We look for the biaxial strain in the (0001) plane that brings the density of SrMgSe2 (R-3m) to 4.61 g/cm³, within 0.01 g/cm³, using PBEsol calculations in VASP 6.6.1. Each candidate setting must come from this list: -2.25, -1.5, -0.75 and 0 %.

The first run, at 0 %, gives 4.52 g/cm³. So far the result is too low, and physics points the way: stretching a crystal usually lowers its density. The search therefore tries -0.75 % and obtains 4.57 g/cm³. Drawing a straight line through the two latest points puts the target near -1.35 %. At -1.5 %, the nearest setting we can use, the value is 4.61 g/cm³. This one is within the tolerance, and the search finishes.